For PtS (P4_2/mmc), the aim was to find the biaxial strain in the (001) plane at which the in-plane stress reaches -1.2 GPa, to within 0.3 GPa. The calculations were made with optB88-vdW in SIESTA. As it stands, we can compute results at -2, -1, +1 and +2 % and at no other settings.

The first run, at -2 %, gave -3.0 GPa. With the result too low, I relied on the fact that more stretching needs more tensile stress. That points towards -1 %, which gave -1.4 GPa. The target is therefore reached at -1 %, where the value is -1.4 GPa. This required two runs.